Among 10 crystals that contain aluminium, the one with a volume per atom of 21.715 Å³, within 0.400 Å³, was sought by calculating one candidate after another with RPBE in ABINIT.

For every candidate, the table below gives the mean atomic mass, which was known beforehand.

```
candidate    structure  mean atomic mass (u)
YAlN2            P-6m2                  36.0
ScAlN2           P-6m2                  25.0
Al4AsP3          P-43m                  34.5
AlP        zinc blende                  29.0
Al2AsP           P-4m2                  40.0
Al2PN             P3m1                  24.7
Al4As3P          P-43m                  45.5
GaAlN2           P-4m2                  31.2
AlAs       zinc blende                  51.0
TiAl           WC type                  37.4
```

Since earlier results for crystals that contain aluminium mostly pair a higher mean atomic mass with a larger volume per atom, candidates were chosen with this in mind. The search begins with AlP, which gives a volume per atom of 21.267 Å³. Being too low, the result leads to GaAlN2, a candidate with a higher mean atomic mass of 31.2 u. Its calculation gives 11.456 Å³. Contrary to the rule of thumb, GaAlN2 takes the value further from the target, which shows that the mean atomic mass does not decide everything, and the search continues. As the result falls short of the target, AlAs, with a higher mean atomic mass of 51.0 u, is calculated next and gives 24.006 Å³. A linear estimate based on the last two results suggests a mean atomic mass of about 47.4 u. The nearest remaining candidate is Al4As3P, at 45.5 u, with a result of 23.283 Å³. A linear estimate from the two latest results places the target near a mean atomic mass of 33.6 u, so Al4AsP3, whose mean atomic mass of 34.5 u is the closest among those remaining, is next. It gives 21.912 Å³. The value is close enough to 21.715 Å³ to identify this crystal as the one sought, after five runs.